Which of 11 films that contain phosphorus reaches an electron affinity of 4.82 eV within 0.02 eV? I address this with LDA calculations in CP2K, one candidate after another. The geometries come from an earlier relaxation with PBEsol, not from the method used for the properties.

From earlier calculations, I have the following values of band gap for the candidates.

| candidate | crystal structure | film | band gap (eV) |
|---|---|---|---|
| InBP2(11-20) | R3m | 7.3 Å | 0.6 |
| Al2GaIn3As3P3(010) | Cm | 12.3 Å | 1.1 |
| Ga3In2As3P2(010) | Imm2 | 8.1 Å | 0.8 |
| GaB3P4C8(110) | – | 11 Å, Ga at the surface | 0.2 |
| In3AsP2(11-20) | P3m1 | 10.5 Å | 0.9 |
| Al3AsP2(11-20) | P3m1 | 7.8 Å | 1.2 |
| AlIn2Sb2P(11-20) | P3m1 | 6.5 Å | 0.4 |
| Al4AsP3(11-20) | R3m | 7.8 Å | 1.2 |
| AlGaPN(11-20) | P3m1 | 7.0 Å | 1.2 |
| AgAsPI(110) | Pmm2 | 5.5 Å | 0.3 |
| Ga2In3As2P3(11-20) | R3m | 8.2 Å | 1.1 |

For films that contain phosphorus, earlier results indicate that the electron affinity is mostly smaller where the band gap is larger. This guides my choice. For the first candidate, AlGaPN(11-20), the calculation gives 4.19 eV. The value lies below the target, so I select AgAsPI(110), with a smaller band gap of 0.3 eV. I find 4.77 eV. Following a straight line through the last two results, the target should lie near a band gap of 0.2 eV. The closest remaining candidate, GaB3P4C8(110) at 0.2 eV, gives 4.82 eV. This crystal is the one sought, as its value is close enough to 4.82 eV to meet the tolerance.